Screening crystals of space group Pnma for a given volume per atom

This section looks for a volume per atom of 16.27 Å³, within 0.80 Å³, among 13 crystals of space group Pnma. We compute the volume per atom of each candidate separately, with PBE in VASP.

The table below gives the known mean atomic mass of each candidate.

```
candidate  mean atomic mass (u)
SiO                          22
RhSi                         65
Sb                          122
Cs2ZnH4                      48
Mo                           96
RuP                          66
SnSe                         99
Sc                           45
PbF2                         82
Rb                           85
PbHBrO                       76
PN                           22
Co2Si                        49
```

The choice follows a trend seen in earlier results for crystals of space group Pnma. Those with a higher mean atomic mass mostly have a larger volume per atom.

The first candidate is SnSe. Its volume per atom comes out at 28.25 Å³. The result is too high. We turn to a lower mean atomic mass and choose PbF2 (82 u). It yields 16.87 Å³. This is the crystal that was sought.